# Finding the biaxial strain in the (100) plane that gives Hf6CN3 (Pm) a chosen in-plane stress

For Hf6CN3 (Pm), an in-plane stress of 3.46 GPa is targeted, with a tolerance of 0.60 GPa. The biaxial strain in the (100) plane is varied, and each setting is calculated with PET-OMAD-S in UPET 0.3.1. The calculations are available only at the following settings: -1.5, -0.75, +0.75 and +1.5 %.

The initial setting is -0.75 %. It gives -3.30 GPa. The last result was too low. The correction follows from the fact that more stretching needs more tensile stress. The next run was made at +0.75 %. This gave 3.13 GPa. The target was 3.46 GPa, and this result lies within the tolerance. The search therefore ends.